At which share of I replaced by Cl does the density of Cs2TeI6 (Fm-3m) reach 4.56 g/cm³, within 0.06 g/cm³? I answer this question with r2SCAN calculations in VASP 6.6.1. For this question, I am limited to 0, 33.3, 50, 83.3 and 100 %.

The first run, at 100 %, gives 3.43 g/cm³.

My first run used a setting at the end of the range, and its value came out too low. Only settings on one side remain, so I try 83.3 % next, which gives 3.62 g/cm³.

If I draw a straight line through the last two results, it meets the target near 1 %. I run the closest available setting, 0 %, and obtain 4.56 g/cm³.

That is close enough to the target of 4.56 g/cm³, and I stop after three runs.